# Determination of the pressure that gives LaYAl2O6 (I-42m) a specified mean nearest-neighbour distance

Calculations with MACE-MPA-0 in MACE are used to find the pressure that brings the mean nearest-neighbour distance of LaYAl2O6 (I-42m) to 2.007 Å within 0.001 Å. Only the following settings can be evaluated: 0, 1.5, 3 and 4.5 GPa.

An initial run is made at 0 GPa and gives 2.016 Å.

The value so far is too high. Since pressure usually brings the atoms closer together, the next run uses 3 GPa, which gives 2.006 Å.

This satisfies the tolerance, and the search is concluded.

For reference, interpolation between the runs gives about 2.70 GPa as the setting for exactly 2.007 Å.